### Search over share of Se replaced by S for the bulk modulus of CdSe (zinc blende)

At which share of Se replaced by S does CdSe (zinc blende) have a bulk modulus of 57.15 GPa? Tolerance 0.50 GPa. Runs use PBEsol in VASP. Settings are limited to 0, 25, 50, 75 and 100 %. Other values cannot be run.

First calculation at 0 % gives 52.62 GPa. The first run used the setting at one end of the range. Its value was too low. Only settings on one side are left, so 50 % is next. It gives 56.83 GPa. Close enough to 57.15 GPa. Search done after two runs.